The task is to find the biaxial strain in the (001) plane at which Al4As3P (Pmm2) has a minimum direct gap of 1.06 eV. A result within 0.01 eV counts. We use PBEsol+D3(BJ) in Quantum ESPRESSO. We can only run the calculation at a fixed set of settings. These are 0, +1, +2 and +3 %.

Run one, at +1 %, gives 1.17 eV. Too high. We need a second point to see which way the value moves. At +2 % it is 1.06 eV. This is close enough to the target of 1.06 eV. We stop here.